At which strain along [001] under uniaxial stress does the band gap of GaAlN2 (P4/mmm) come to 1.14 eV, within 0.01 eV? I settle this with PBEsol calculations in FLEUR. The set of settings I can compute is fixed to -3, -2, -1 and 0 %, and no other setting can be checked.

The first run, at 0 %, gives 1.06 eV. I began at the extreme setting of the range. That result fell short of the target, which leaves only the settings on one side. With -1 % I get 1.10 eV.

A straight line through the last two runs reaches the target at about -2.0 %. The nearest available setting is -2 %, which gives 1.14 eV. That meets the target of 1.14 eV within the tolerance, and the search ends after three runs.